The question here is which biaxial strain in the (010) plane brings the band gap of Si3GeO8 (Immm) to 4.3 eV, within 0.1 eV. We answer it with optB88-vdW calculations in CP2K. The crystal structures were relaxed beforehand with PBEsol, a different method from the one used for these values. The choice is limited to the settings that can actually be calculated, namely -1.5, 0, +1.5 and +3 %.

At +3 %, the first calculation comes out at 3.0 eV. The opening run sat at one end of the range of settings, and its value was too low. With only one direction left to explore, we move to 0 %, which produces 3.8 eV. On a straight line through the last two points, the target sits at about -1.9 %. The closest setting available is -1.5 %, with a result of 4.3 eV. With this result inside the tolerance, the search is complete after three runs.